In this exercise we look for the biaxial strain in the (0001) plane at which ScAlO3 (R3c) has a density of 3.964 g/cm³, within 0.010 g/cm³. The calculations are done with SevenNet-0 in SevenNet. Runs are available only at -1.5, 0, +1.5 and +3 %, and no intermediate settings may be used.

We begin at -1.5 % and obtain 4.029 g/cm³. At this stage the value is too high. It is known that stretching a crystal usually lowers its density, and so the setting +1.5 % should bring the value closer to the target. The run gives 3.893 g/cm³. A straight line through the last two runs reaches the target at about -0.1 %. The nearest available setting is 0 %, and it gives 3.959 g/cm³. Since this is close enough to the target of 3.964 g/cm³, no further runs are needed.

All of the runs described above appear in the following table, kept in their original order.

| strain (%) | density (g/cm³) |
|---|---|
| -1.5 | 4.029 |
| 1.5 | 3.893 |
| 0 | 3.959 |